Question: which biaxial strain in the (010) plane brings the in-plane stress of ScAlN2 (C2/m) to 7.11 GPa, within 0.80 GPa? We use PBE calculations in VASP to find out. Pick the setting from this list: -1.6, -0.8, +0.8 and +1.6 %. Other values cannot be run.

The search starts at −1.6 %, with a result of −8.52 GPa. So far the result is too low. We use a known fact here: more stretching needs more tensile stress. This points to −0.8 %, which gives −4.21 GPa. A straight line through the last two runs reaches the target at about +1.30 %. The nearest available setting is +1.6 %. It gives 7.29 GPa. This is within the tolerance, so the search ends.